**Finding a given effective hole mass among crystals of space group P3m1**

The task is to find, among 8 crystals of space group P3m1, one with an effective hole mass of 0.160 mₑ, within 0.010 mₑ. Candidates are calculated one by one with PBE+rVV10L in VASP. Before these calculations, the structures had been relaxed with PBE+D3(BJ). We start from earlier calculations of the minimum direct gap. The table gives it for every candidate.

```
candidate  minimum direct gap (eV)
Ga4TeSe3                       0.4
Ga3InSe4                       0.5
Al4Se3S                        2.2
WMoTe2Se2                      1.2
SiPbN2                         1.2
GaIn3Se3S                      0.4
LiPO2                          2.2
LiAsO2                         2.3
```

The choice is guided by earlier results. For crystals of space group P3m1, a larger minimum direct gap mostly means a larger effective hole mass.

SiPbN2 is calculated first and gives 0.433 mₑ. The result is above the target, so we pick a crystal with a smaller minimum direct gap. This is Ga4TeSe3, with 0.4 eV. It yields 0.145 mₑ. Since the result is too low, the next choice is Ga3InSe4, with a larger minimum direct gap of 0.5 eV. The calculation gives 0.158 mₑ. The result matches the target within the tolerance. The search ends with this crystal after three runs.